Task: find which of 10 crystals with the zinc-blende structure has a band gap of 1.5 eV, within 0.1 eV. Band gap calculated one candidate at a time with PBEsol+SOC in Elk. Before the runs, all structures had been relaxed with PBEsol. Listed below: candidates and mean atomic mass (known beforehand).

| candidate | mean atomic mass (u) |
|---|---|
| BeSe | 43.99 |
| SnC | 65.36 |
| TiC | 29.94 |
| SiC | 20.05 |
| CdSe | 95.69 |
| BeO | 12.51 |
| CdTe | 120.00 |
| BeTe | 68.31 |
| BAs | 42.87 |
| BeS | 20.54 |

Previous results for crystals with the zinc-blende structure: higher mean atomic mass, mostly smaller band gap. Used to order the candidates.

1. Start with CdSe: 0.4 eV.
2. To bring the result up, BeTe is calculated next, with a lower mean atomic mass of 68.31 u. It gives 1.5 eV.

Accepted as the crystal looked for. Total: two runs.